# Search over share of Br replaced by I for a chosen band gap of Li4BrCl3 (R-3m)

The target is a band gap of 3.9 eV for Li4BrCl3 (R-3m), with a tolerance of 0.1 eV. The setting varied is the share of Br replaced by I. Each run uses PBE in VASP. Calculations are available only at 0, 33.3, 66.7 and 100 %.

The search starts at 33.3 %. The result is 4.5 eV. This is above the target. A second point is needed to see the trend. At 66.7 % the value is 3.9 eV. This is within the tolerance. The search ends here.